For 10 crystals that contain germanium, the task is to find one whose band gap equals 1.03 eV within 0.04 eV, by calculating the band gap of single candidates in VASP with PBEsol. The crystal structures used here had previously been relaxed with rVV10. The table below lists the candidates together with their mean atomic mass, which is available beforehand.

| candidate | structure | mean atomic mass (u) |
|---|---|---|
| Lu2Ge2O5 | P-3m1 | 63.91 |
| Ga2Ge2Te5 | P-3m1 | 102.52 |
| Ge2SeS | P2_1/m | 64.07 |
| GeBi3SbTe7 | P3m1 | 142.88 |
| Y2Ge2O5 | P-3m1 | 44.79 |
| Y2Ge2Te5 | P-3m1 | 106.79 |
| GaGeBi3Te7 | P3m1 | 138.54 |
| Sc2Ge2Te5 | P-3m1 | 97.02 |
| InGeBi3Te7 | P3m1 | 142.30 |
| Sc2Ge2O5 | P-3m1 | 35.02 |

The choice of candidates is guided by earlier results for crystals that contain germanium, in which a higher mean atomic mass mostly goes with a smaller band gap.

The search begins with Sc2Ge2Te5, giving 0.68 eV. To bring the value up, the next pick had a lower mean atomic mass. It was Ge2SeS, whose mean atomic mass was 64.07 u, and the result was 1.04 eV. This is within the tolerance of the target, so this crystal is the one sought, and the search was ended after two runs.